### Targeting a specified mean nearest-neighbour distance in PtS2 (CdI2 type) through control of biaxial strain in the (0001) plane

At what biaxial strain in the (0001) plane does PtS2 (CdI2 type) attain a mean nearest-neighbour distance of 2.383 Å, to within 0.001 Å? Calculations with PBE+D3(BJ) in the unnamed plane-wave code are used to answer this. Within this study, a crystal can be evaluated at -1.6, -0.8, 0, +0.8 and +1.6 % only.

Starting at +1.6 %, one obtains 2.408 Å. The result up to this point is too high. Given that stretching a crystal usually moves its atoms apart, the setting +0.8 % is examined next. It gives 2.401 Å. A linear estimate from the last two runs places the target near -1.26 %. The closest setting available is -1.6 %, which yields 2.383 Å. With this result inside the tolerance, the search is complete after three runs.